Which of 11 crystals that contain niobium has an effective electron mass of 1.6 mₑ, to within 0.1 mₑ, is determined by calculating one candidate after another with r2SCAN in VASP 6.6.1. The structures used here were obtained from a previous relaxation with PBEsol. Earlier calculations provide the band gap of every candidate, as summarised in the table below.

| candidate | band gap (eV) |
|---|---|
| Na2TaNbO6 (R3) | 3.07 |
| NbBiO4 (Cmmm) | 1.57 |
| Lu2TaNbSi4O16 (P-4m2) | 3.26 |
| LuScTaNbO8 (P2) | 4.16 |
| Ba2ScNbO6 (Pmm2) | 1.45 |
| NbInO4 (Cmmm) | 2.52 |
| ScNbPb2O6 (Amm2) | 3.01 |
| NbCuO3 (R-3c) | 0.42 |
| Ba2LaNbO6 (Pmm2) | 2.92 |
| LiNbO2 (P6_3/mmc) | 1.82 |
| LuNbSi2O8 (I-4m2) | 3.26 |

The choice of the next candidate was guided by earlier results for crystals that contain niobium, according to which the effective electron mass mostly rises with the band gap. For LuNbSi2O8, the first candidate, the effective electron mass is calculated to be 2.2 mₑ. With the result above the target, NbInO4 is selected next for its smaller band gap of 2.52 eV. This yields 0.7 mₑ. From a linear estimate, a band gap of about 2.96 eV is expected to give the target. The calculation is therefore performed for Ba2LaNbO6 (2.92 eV), the closest remaining candidate, giving 1.5 mₑ. This crystal is thus the one sought, and no further candidates were calculated. In total, three runs were made.